We look for the strain along [001] under uniaxial stress that brings the band gap of Al2InSbAs2 (Imm2) to 0.495 eV, allowing a deviation of 0.004 eV. Each run uses PBEsol in VASP 6.6.1. We are restricted to runs at -3, -2, -1 and 0 %.

At -3 %, the first calculation gives 0.521 eV.

Next comes -2 %, which gives 0.497 eV. It is chosen because the first run, made at the extreme setting, gave a value that was too high, so only settings on the opposite side are left to try.

The search is therefore complete after two runs, with the result within the tolerance.